Calculations with r2SCAN in the unnamed plane-wave code were made, one candidate at a time, to find which of 8 crystals of space group C2/m had a longitudinal speed of sound of 5.037 km/s within 0.100 km/s.

The table below lists the volume per atom of each candidate, taken from earlier calculations.

| candidate | volume per atom (Å³) |
|---|---|
| Mg6TeSe5 | 21.5 |
| Fe2Ni4Pt3 | 12.6 |
| Sc3AlN4 | 10.6 |
| Ba2SrCaLi4Bi4 | 30.4 |
| Ti2Co3PtIr2 | 13.0 |
| FeRu5Sn6 | 19.5 |
| NbW4Mo | 16.1 |
| Cs2CuAuO2 | 28.2 |

The choice was guided by earlier results for crystals of space group C2/m, in which a larger volume per atom mostly went with a lower longitudinal speed of sound.

1. The search began with Cs2CuAuO2, which gave 2.289 km/s.
2. This was too low, so a crystal with a smaller volume per atom came next: FeRu5Sn6, whose volume per atom was 19.5 Å³. It gave 5.029 km/s.

That result was within the tolerance, and the search among the crystals ended with this one.